My aim was to find a crystal among 15 crystals that contain germanium with a mean nearest-neighbour distance of 2.4060 Å, allowing a deviation of 0.0300 Å. Each candidate was calculated separately with optPBE-vdW in VASP. Before calculating anything, I listed the known mean atomic mass of every candidate.

| candidate | structure | mean atomic mass (u) |
|---|---|---|
| SiGe3Sn2 | P3m1 | 80.6 |
| ZnGeO3 | R-3 | 37.2 |
| CdGeO3 | R-3 | 46.6 |
| ZnAg2GeTe4 | I-4 | 108.0 |
| TiPtSiGe | Pmn2_1 | 85.9 |
| BaCuGe3 | I4mm | 83.8 |
| ScGe2BiTe5 | R3m | 115.2 |
| Cu4SiGeTe6 | Cm | 93.4 |
| CoGe | C2/m | 65.8 |
| TiPdSiGe | Pmn2_1 | 63.8 |
| Ti2TaSi4Ge2 | C222 | 59.4 |
| Al2Co4Si3Ge | Cm | 44.7 |
| CoGe | P2_13 | 65.8 |
| ZnAgAuGeTe4 | I-4 | 119.2 |
| Mg2GeSnO6 | R3 | 33.6 |

Earlier results for crystals that contain germanium show that those with a higher mean atomic mass mostly have a larger mean nearest-neighbour distance. I used this to guide my choice. I started with Mg2GeSnO6, which gave 1.9800 Å. Since the result was below the target, I moved to a higher mean atomic mass and tried CoGe (C2/m) (65.8 u), which gave 2.4032 Å. That meets the target of 2.4060 Å within the tolerance, so this is the crystal I wanted, found after two runs.